The question addressed here is which of 8 crystals of space group I4/mcm reaches a mean nearest-neighbour distance of 2.547 Å, allowing a deviation of 0.010 Å. Candidates were calculated singly with rMS-RPBEl in VASP 6.6.1. The following table gives the previously known mean atomic mass for every candidate.

```
candidate  mean atomic mass (u)
CuAg2                        93
CoMo2                        84
In2Cu                        98
Hf2Co                       139
Al2Cu                        39
V2Co                         54
Ta2Co                       140
SnPbO3                       75
```

Within crystals of space group I4/mcm, the mean atomic mass and the mean nearest-neighbour distance have mostly risen together in earlier results, those with a higher mean atomic mass having a larger mean nearest-neighbour distance. The next candidate is chosen accordingly. A first calculation on Al2Cu yields 2.527 Å. The value lies below the target. SnPbO3, whose mean atomic mass is higher at 75 u, is therefore calculated next and gives 2.194 Å. Contrary to the rule of thumb, the result for SnPbO3 moved away from the target, so the mean atomic mass is evidently not the only factor. The search continues. As the result falls short of the target, the search moves to a higher mean atomic mass. The next candidate, Ta2Co (140 u), yields 2.553 Å. This is the crystal that was looked for, and the search concludes after three runs.